**Screening crystals of three elements for a target Young's modulus**

Which of 10 crystals of three elements has a Young's modulus of 52 GPa, to within 10 GPa? The Young's modulus is calculated with SevenNet-l3i5 in SevenNet, one candidate at a time.

From earlier calculations, the mean nearest-neighbour distance of each candidate is already known, as listed below.

| candidate | structure | mean nearest-neighbour distance (Å) |
|---|---|---|
| CrMo3N4 | P-3m1 | 2.1484 |
| La4Te3N2 | Pnnm | 2.6883 |
| Zr4TaC5 | I4/mmm | 2.3006 |
| Mg5Te4S | R3m | 2.7069 |
| Ta2Nb3P5 | C2/m | 2.4950 |
| HfMo2N3 | P6_3/mmc | 2.2126 |
| Co3IrSi4 | R3 | 2.3554 |
| Cd3SiO | Pm-3m | 2.4710 |
| Sn2SeS | P4/mmm | 2.9751 |
| HfTi2C3 | C2/m | 2.1950 |

We are guided by earlier results for crystals of three elements: within this group, a larger mean nearest-neighbour distance mostly goes with a lower Young's modulus.

1. For the first candidate, Ta2Nb3P5, we obtain a Young's modulus of 91 GPa.
2. To bring the value down, we move to La4Te3N2, whose mean nearest-neighbour distance of 2.6883 Å is larger. Its result is 58 GPa.

This is the crystal we were looking for, so the search ends here.